### Search over strain along [001] under uniaxial stress for a given volume per atom of AlRu (CsCl type)

The runs below seek the strain along [001] under uniaxial stress at which AlRu (CsCl type) has a volume per atom of 13.051 Å³, within 0.007 Å³. All of them were carried out with PET-OMAD-S in UPET 0.3.1. Runs can be carried out at -3.6, -2.4, -1.2 and 0 % and at no other settings.

At 0 %, the starting point, the calculation yields 13.154 Å³. The result up to here was too high. Given that stretching a crystal usually gives it more volume, the appropriate next setting was -2.4 %, and it gave 13.056 Å³. The result falls within the tolerance around the target 13.051 Å³, which ended the search after two runs.